### Finding the pressure at which GaInO3 (C2/m) reaches a target volume per atom

Calculations with PET-OMat-S+D3(BJ) in UPET are used to determine the pressure at which the volume per atom of GaInO3 (C2/m) equals 12.201 Å³, within a tolerance of 0.040 Å³. The setup permits calculations at 0, 2.5, 5 and 10 GPa, and no other values can be chosen.

We begin at 0 GPa and obtain 12.624 Å³. It is known that pressure lowers the volume per atom. With the present value too high, the search therefore continues with 5 GPa, and the result is 12.173 Å³. Since this is within the tolerance, the search is complete.